The task is set for HfNbPb2O6 (P4/mmm). At which biaxial strain in the (001) plane does its in-plane stress come to 2.83 GPa, within 0.60 GPa? Calculations with PET-MAD-S 1.6 in UPET are used to answer this. The runs are limited to -1.5, -0.75, +0.75 and +1.5 %.

A first run at +1.5 % gives 5.02 GPa.

The present value is too high. The side to search is set by a known relation: more stretching needs more tensile stress. Accordingly +0.75 % is used. It yields 2.62 GPa.

This is within the tolerance, and the search ends.

The exact target, 2.83 GPa, is expected at about +0.816 % by interpolation between the runs.